At which biaxial strain in the (001) plane does the volume per atom of BaEuHfTiO6 (F-43m) reach 12.922 Å³, within 0.030 Å³? We answer this with PBE calculations in VASP. No setting other than -3, -2, -1 and 0 % can be sampled.

The search begins at 0 %, with a result of 13.459 Å³.

−1 % is chosen next because the value is too high and stretching a crystal usually gives it more volume. This run gives 13.274 Å³.

Linear estimation from the two latest runs gives about −2.9 %. The nearest available setting is −3 %, which returns 12.915 Å³.

The result is close enough to the target of 12.922 Å³, so no further runs are needed.